## Setting the density of SrHfO3 (I4/mcm) through the biaxial strain in the (001) plane

At which biaxial strain in the (001) plane does the density of SrHfO3 (I4/mcm) reach 7.94 g/cm³, within 0.01 g/cm³? We answer this with PBEsol calculations in SIESTA. Runs are possible only at -2.25, -1.5, -0.75 and 0 %.

The search begins at 0 %, which gives 7.76 g/cm³.
So far the value is too low. We know that stretching a crystal usually lowers its density. The search therefore moves to -0.75 % and obtains 7.84 g/cm³.
A straight line through the last two runs reaches the target at about -1.69 %. The nearest available setting is -1.5 %. It gives 7.93 g/cm³.
That is close enough to 7.94 g/cm³. No further runs are needed.

The following table gives every run in sequence.

| strain (%) | density (g/cm³) |
|---|---|
| 0 | 7.76 |
| -0.75 | 7.84 |
| -1.5 | 7.93 |